## Which of the crystals of three elements has the wanted Debye temperature

Here the target is a Debye temperature of 186 K, within 20 K. There are 10 crystals of three elements to choose from. We work through them one at a time with MS2 in VASP. We start from the mean atomic mass, which is known for all candidates:

```
candidate         structure  mean atomic mass (u)
Ca3GeAs               Pm-3m                    54
ScInN2               P4/mmm                    47
CsPbCl3    cubic perovskite                    89
ZrPdSn         half-Heusler                   105
CsGeCl3    cubic perovskite                    62
CsCdCl3    cubic perovskite                    70
ZrPtSn         half-Heusler                   135
ScIn3N4               Pm-3m                    56
Sc3InN4               Pm-3m                    38
CsSnCl3    cubic perovskite                    72
```

For crystals of three elements, earlier results link mean atomic mass and Debye temperature. Where the mean atomic mass is higher, the Debye temperature is mostly lower. That steers the search.

The first candidate is CsCdCl3. Its Debye temperature comes out at 217 K.

The result is above the target. We move to CsSnCl3, with a higher mean atomic mass of 72 u. Its result is 177 K.

That is the crystal we wanted. It took two runs.